Finding the biaxial strain in the (010) plane at which Al2GaInN4 (Pm) reaches a target volume per atom

The aim is to find the biaxial strain in the (010) plane at which Al2GaInN4 (Pm) has a volume per atom of 12.57 Å³, to within 0.02 Å³. The runs use SevenNet-0 in SevenNet. Only a fixed set of settings can be run here: 0, +0.75, +1.5 and +2.25 %.

A first run at 0 % comes out at 12.20 Å³.
So far the result is too low. We know that stretching a crystal usually gives it more volume. That points to +0.75 %, which gives 12.32 Å³.
Drawing a straight line through the last two results gives roughly +2.31 %. The nearest setting we can use is +2.25 %, and it gives 12.56 Å³.
That is within the tolerance, so the search stops here.